Using revPBE+D3(BJ) in Quantum ESPRESSO, we determine the biaxial strain in the (0001) plane at which AlN (wurtzite) attains a minimum direct gap of 4.382 eV, to within 0.030 eV. We compute this quantity only at -1.5, -0.75, 0, +0.75 and +1.5 %.

A first calculation at +0.75 % gives 4.207 eV. This is too low, and a single run does not show which way to go, so we add a second run at +1.5 %, which gives 4.053 eV.

The straight line through the two most recent points crosses the target at roughly −0.10 %. Running at 0 %, as close as the settings allow, gives 4.361 eV. This result lies within the tolerance, and the search ends.

We summarize all of these runs below, in the order in which they were made.

| strain (%) | minimum direct gap (eV) |
|---|---|
| 0.75 | 4.207 |
| 1.5 | 4.053 |
| 0 | 4.361 |